## Which of the crystals of space group P1 has the wanted band gap

Let's find which of 14 crystals of space group P1 reaches a band gap of 1.7 eV, within 0.2 eV. The band gap of each candidate comes from PBE0@PBE in GPAW, one at a time. We took the structures as relaxed with PBEsol and then ran the calculations on them. What we already know for every candidate is the mean atomic mass, listed here.

```
candidate	mean atomic mass (u)
Cs4H4SeS3O16	34.5
Al5InAs3P3	47.3
SiSeS	46.4
ZrCdAu6SeS5	116.1
MgZnCd2Te2Se2	91.0
AlGaIn2Se6	80.0
Li4H4SeSO10	15.1
AlGaIn2Te6	109.2
SiSnSe2S2	61.5
AlGa3Pb2O8	55.6
AlGa3In2N6	45.8
AlGaIn2S6	51.9
Na8GeSnO6	29.5
AlGaIn4As4P2	76.5
```

Earlier results for crystals of space group P1 show that those with a higher mean atomic mass mostly have a smaller band gap. That gives us a way to choose the next candidate.

1. For the first run we take Na8GeSnO6 and get 3.3 eV.
2. We're over the target, so the next candidate should have a higher mean atomic mass. AlGa3Pb2O8 has 55.6 u, and it comes out at 5.6 eV.
3. The rule of thumb doesn't hold for AlGa3Pb2O8: the result got further from the target, so other things matter besides the mean atomic mass. Since that's too high, we look for a higher mean atomic mass. For AlGaIn2Te6 the mean atomic mass is 109.2 u, and the result is 2.0 eV.
4. If we draw a straight line through the last two points, the target sits at a mean atomic mass near 113.7 u. The closest remaining candidate is ZrCdAu6SeS5, at 116.1 u, which gives 1.8 eV.

This result falls within the tolerance, which makes this crystal the one being looked for.